A value of the biaxial strain in the (100) plane is looked for at which the band gap of Si9Ge3N16 (P1) lies within 0.010 eV of 3.941 eV. The calculations are done in the unnamed plane-wave code with PBE. Calculations can be run only at the following settings: -1.5, -1, -0.5 and 0 %.

First, the calculation is run at 0 %, giving 3.733 eV. The search was started at an extreme setting, and the result came out too low. Only one direction is left open. With -1 %, the next run yields 3.942 eV. The target is therefore met within the tolerance, and the search ends here after two runs. For exactly 3.941 eV, a setting of about -0.995 % would be needed, if the runs are interpolated.